## Locating a wanted minimum direct gap among crystals of space group C2

Which of the 13 crystals of space group C2 reaches a minimum direct gap of 3.857 eV, within 0.100 eV, follows from calculations with PBEsol in VASP, run for one candidate at a time.

For each candidate, the mean nearest-neighbour distance is already known from earlier calculations:

```
candidate   mean nearest-neighbour distance (Å)
Sc4ZnCdSe8                                 2.52
Sc6AlGaN8                                  2.17
Sc2Cu2SeS3                                 2.34
Ti2GeO6                                    1.77
LaAlSi2O7                                  1.72
K2GeSnO4                                   2.05
Li4YNbO6                                   2.04
Ga2Cu2Te3S                                 2.39
Li4YTaO6                                   2.04
K2Hg3Ge2S8                                 2.39
AlGaP2S8                                   2.09
BiSbS3                                     2.56
Li4YVO6                                    1.97
```

The search relies on a trend from earlier results for crystals of space group C2: where the mean nearest-neighbour distance is larger, the minimum direct gap is mostly smaller. A calculation for LaAlSi2O7, the first candidate, gives a minimum direct gap of 4.707 eV. Since the value lies above the target, the search picks Li4YVO6, whose mean nearest-neighbour distance of 1.97 Å is larger. It gives 1.879 eV. A linear estimate from the last two results places the target near a mean nearest-neighbour distance of 1.80 Å. The closest candidate left is Ti2GeO6, at 1.77 Å, which yields 3.860 eV. This matches the target of 3.857 eV, and the search ends after three runs.